The question addressed here is what strain along [110] under uniaxial stress gives AlAs (zinc blende) a minimum direct gap of 2.852 eV, allowing a deviation of 0.008 eV. It is answered by calculations with G0W0@PBEsol in VASP 6.6.1. The crystal structures used here had previously been relaxed with PBEsol. The available settings are limited to -3.6, -2.4, -1.2 and 0 %.

At 0 %, the initial calculation yields 2.885 eV. The value from the first run, taken at an end of the range, was too high. Since the search cannot go further in that direction, it proceeds to −1.2 %, where the value is 2.853 eV. This result is close enough to the target, within the stated tolerance, and the search ends at this point.